Ca3Ag3Sb2P (P-6): finding the right share of Ag replaced by Au for a target lattice parameter c

We want the lattice parameter c of Ca3Ag3Sb2P (P-6) at 4.3168 Å, within 0.0040 Å, and need the share of Ag replaced by Au that gets us there. Method: PBEsol, program: the unnamed code. The available settings are limited to 0, 33.3, 66.7 and 100 %, and the answer must be sought among these.

The first run, at 100 %, gives 4.2878 Å. Since the first run already used an extreme setting and its value was too low, the search can only move one way. 33.3 % is next and gives 4.3630 Å. A straight line through the last two runs hits the target at about 74 %. The nearest available setting is 66.7 %, which gives 4.3186 Å. That is within the tolerance, so the search stops here after three runs.